For SiC (P6_3mc), the question is which biaxial strain in the (0001) plane gives a mean nearest-neighbour distance of 1.8961 Å, to within 0.0006 Å. It is answered with PBEsol calculations in Quantum ESPRESSO 7.5. Only the following settings can be calculated: 0, +0.8, +1.6 and +2.4 %.

A first run at 0 % yields 1.8843 Å. The value so far is too low. Since stretching a crystal usually moves its atoms apart, the next setting is +1.6 %, which gives 1.8950 Å.

The direction is right, the step too small. A run further on, at +2.4 %, yields 1.8964 Å. This is within the tolerance, so the search ends. By interpolation between the runs, the setting for exactly 1.8961 Å is about +2.229 %.